This memo describes a search for the share of Se replaced by Te at which Bi2SeO2 (I4/mmm) has a lattice parameter c of 12.35 Å, within 0.01 Å. Each run is a calculation with HSE06 in the unnamed code. Calculations can be run only at the following settings: 0, 7.69, 12.5 and 20 %.

At 7.69 %, the first calculation gives 12.28 Å. The value is below the target. With only one run it is not yet clear which direction raises it, so the next run is at 0 %, which gives 12.24 Å. From the last two runs, a linear estimate places the target near 21.1 %. The run at 20 %, the nearest available setting, gives 12.35 Å. That is within the accepted range of the target, so the search finishes here.